**Matching the mean nearest-neighbour distance of Na3LiBr4 (P-43m) to a goal through the share of Br replaced by Cl**

We want to find the share of Br replaced by Cl at which Na3LiBr4 (P-43m) has a mean nearest-neighbour distance of 2.652 Å, give or take 0.020 Å. To find it, we run PET-OMat-S calculations in UPET. The available settings are limited to 0, 25, 50, 75 and 100 %.

The first run, at 50 %, gives 2.577 Å. Since the value is too low and one run shows no direction, we add a run at 100 %. It comes out at 2.528 Å.

We went in the wrong direction, so we turn around and calculate at 25 %. The result is 2.600 Å. That moved toward the target without reaching it. The next run is further on, at 0 %, and gives 2.691 Å. Between the neighbouring settings 0 % and 25 %, the results bracket the target of 2.652 Å, but neither lies within the tolerance. So no available setting works here. The nearest is 0 %, giving 2.691 Å, and a straight line between the two results suggests the target would be met at about 11 %.